# AlAs (zinc blende): matching a target density through the biaxial strain in the (110) plane

We searched for the biaxial strain in the (110) plane at which AlAs (zinc blende) had a density of 3.50 g/cm³, allowing a deviation of 0.01 g/cm³. All runs used PBE in SIESTA 5.4.2. We could only run calculations at -0.75, 0, +0.75 and +1.5 %, so we limited the search to these settings.

As a starting point we chose 0 %. The result was 3.54 g/cm³. We were too high at this stage. Since stretching a crystal usually lowers its density, we moved to +1.5 %, on the side that should correct this. That run gave 3.46 g/cm³.

From the last two points, a straight line gave about +0.75 % for the target. The nearest available setting was +0.75 %. It gave 3.50 g/cm³. This was within the tolerance, so the search stopped here.